Which of 8 crystals of space group I4/mmm has a density of states near the Fermi level of 0.181 states/eV per atom, within 0.009 states/eV per atom? The density of states near the Fermi level is calculated for one candidate at a time with HSE06 in the unnamed plane-wave code. Structure relaxation had been done beforehand with PBEsol. The mean atomic mass of each candidate is already known:

```
candidate,mean atomic mass (u)
Au2Sn,170.88
AgAu2,167.27
Lu2CuO4,68.21
La2CuO4,57.91
InAu2,169.59
Fe3Co2,57.08
Au2Pd,166.79
In,114.82
```

In earlier results on crystals of space group I4/mmm, the density of states near the Fermi level was mostly higher for those with a higher mean atomic mass. This trend guides the choice. The first calculation, for In, gives a density of states near the Fermi level of 0.368 states/eV per atom. The value is too high. Moving to a lower mean atomic mass, we take Fe3Co2, whose mean atomic mass is 57.08 u, and obtain 0.182 states/eV per atom. This is the crystal the search was looking for. It took two runs.